**Picking one of the crystals of space group R-3m that contain chlorine by its formation energy**

The question was which of 11 crystals of space group R-3m that contain chlorine had a formation energy of -0.6067 eV/atom, within 0.0500 eV/atom. We calculated the formation energy one candidate at a time, with PBE in the unnamed code. Earlier work had computed the volume per atom for all candidates. The values follow.

\begin{tabular}{lr}
\hline
candidate & volume per atom (Å³) \\
\hline
Cs4NbBiCl12 & 37.24 \\
Li2HCl & 13.26 \\
Cs4TiGeCl12 & 33.07 \\
ScTaP2Cl2 & 19.04 \\
CuAg3Cl4 & 20.69 \\
LaTaP2Cl2 & 23.25 \\
LuTaP2Cl2 & 21.52 \\
Cs4TaBiCl12 & 37.41 \\
Cs2BrCl & 47.28 \\
YTaP2Cl2 & 21.95 \\
GdTaP2Cl2 & 22.03 \\
\hline
\end{tabular}

Earlier results for crystals of space group R-3m that contain chlorine showed a pattern. Those with a larger volume per atom mostly had a lower formation energy. This guided the choice. The search began with ScTaP2Cl2, which gave -0.4766 eV/atom. Too high. The next candidate needed a larger volume per atom. LuTaP2Cl2 had 21.52 Å³ and gave -0.5236 eV/atom. Fitting a straight line to the last two results gave a volume per atom of about 25.90 Å³. The next run was on LaTaP2Cl2, with 23.25 Å³. The value was -0.6925 eV/atom. The value fell short, so we moved to a smaller volume per atom. YTaP2Cl2, at 21.95 Å³, gave -0.5933 eV/atom. This was the one. It met the target of -0.6067 eV/atom, and the search ended after four runs.